This section searches for the pressure that gives InP (zinc blende) a mean nearest-neighbour distance of 2.499 Å, with a tolerance of 0.004 Å. All runs use PBEsol, as implemented in Quantum ESPRESSO. The available settings are limited to 0, 2, 4 and 8 GPa.

The search begins at 0 GPa, with a result of 2.543 Å. It is known that pressure usually brings the atoms closer together. With the value so far too high, the search moves to 4 GPa, which yields 2.499 Å. This meets the target of 2.499 Å within the tolerance, and no further runs are needed.